Which strain along [0001] under uniaxial stress gives GeSn (wurtzite) a density of 5.64 g/cm³, within 0.01 g/cm³? Calculations with GFN1-xTB in tblite will tell us. Before guessing, remember that the setting can only be -2.4, -1.2, 0, +1.2 and +2.4 %, because those are the runs we are able to do.

At 0 %, the first calculation comes out at 5.62 g/cm³. So far the result is too low. We know that stretching a crystal usually lowers its density. That points us to -1.2 %, which comes out at 5.65 g/cm³. That is within the tolerance, so we stop.